One at a time, 10 crystals that contain iron are examined with EAM in LAMMPS to find a crystal whose volume per atom comes to 13.87 Å³, within 0.10 Å³.

The candidates are listed below together with their mean atomic mass, which is known beforehand.

```
candidate    structure  mean atomic mass (u)
AlFeNi6         P4/mmm                    54
Fe3Co2Ni6Pt         Pm                    69
Fe3CoPt2          P3m1                   103
FeCo2Pt4          R-3m                   136
TiFe3Co2          Cmmm                    56
Fe4Co3Pd        P4/mmm                    63
Fe7Co            Fm-3m                    56
FePt3           P4/mmm                   160
FeCoAgPb         F-43m                   107
Fe2Pt            P-3m1                   102
```

The choice of candidates is guided by a trend seen in earlier results for crystals that contain iron, in which a higher mean atomic mass is mostly accompanied by a larger volume per atom.

The search starts with Fe7Co, which gives 11.71 Å³. With the value below the target, Fe2Pt is chosen for its higher mean atomic mass of 102 u. Its result is 12.30 Å³. Too low, then. Moving to a higher mean atomic mass leads to FeCo2Pt4 (136 u), for which the calculation returns 13.18 Å³. The last result lies below the target, which points to a crystal with a higher mean atomic mass. FePt3, at 160 u, produces 13.92 Å³. This crystal is therefore the one sought, and the search ends here.